The task is to find, among 10 crystals of space group R-3, one with a band gap of 3.164 eV, give or take 0.200 eV. Candidates are calculated one by one with LDA in FLEUR MaX-R8.1. Each structure had first been relaxed with PBEsol, a separate method from that used for the calculations themselves. Each candidate comes with a known mean atomic mass, listed here:

```
candidate  mean atomic mass (u)
La2PtSnO6                    69
MgGeO3                       29
Al6WO12                      28
Li2TaSbO6                    41
MnCoO3                       32
AlGaO3                       29
Zr3CN                        60
MgSnO3                       38
MgSiO3                       20
GaInO3                       47
```

The choice is guided by what earlier results show for crystals of space group R-3: those with a higher mean atomic mass mostly have a smaller band gap.

First up is La2PtSnO6: its band gap comes out at 0.000 eV. That is too low, so the next candidate should have a lower mean atomic mass: GaInO3, with 47 u. It gives 1.715 eV. A straight line through the last two results puts the target at a mean atomic mass of about 28 u. The nearest of the remaining candidates is Al6WO12, at 28 u, and it gives 3.090 eV. This is the crystal being sought, so the search ends here.